To find the share of Si replaced by Ge at which the formation energy of CoAgSi2 (Pmc2_1) comes to −0.1690 eV/atom within 0.0060 eV/atom, we ran PBEsol calculations in VASP. The possible settings were 0, 25, 50, 75 and 100 %, and runs were restricted to these.

The first run, at 50 %, gave −0.1395 eV/atom. Because the value was too high and one run gave no direction, we made a second run at 0 %. It came out at −0.1963 eV/atom. A straight line through the last two runs reached the target at about 24 %. The nearest available setting was 25 %, which gave −0.1674 eV/atom. With that, the target was met and the search was closed.